Calculations with PET-MAD-S 1.6 in UPET 0.3.1 were used to establish at which share of Cu replaced by Ag the lattice parameter a of Cu3Sn (Pmmn) comes to 4.3145 Å, with a tolerance of 0.0020 Å. Calculations are available only at 0, 4.17, 8.33 and 16.67 %.

Starting at 16.67 % gave 4.3309 Å.

The first run was made at the extreme end of the available settings, and its result was too high. Only settings on one side therefore remain, and 8.33 % was taken next. It gave 4.3158 Å. The required value of 4.3145 Å is reproduced within the tolerance. No further settings were tried.